This search asks at which biaxial strain in the (0001) plane the density of Nb3AlC2 (P6_3/mmc) reaches 7.10 g/cm³, within 0.02 g/cm³. PBEsol calculations in the unnamed code answer it. The data set contains runs at -2, -1, 0, +1 and +2 % only.

A first run at 0 % returns 6.91 g/cm³. Because the value is too low and stretching a crystal usually lowers its density, the search chooses −1 % next. That run returns 7.00 g/cm³. A linear estimate from the last two runs puts the target near −2.1 %. We run at −2 %, the closest setting available, and obtain 7.09 g/cm³. With this result inside the tolerance, the search is complete.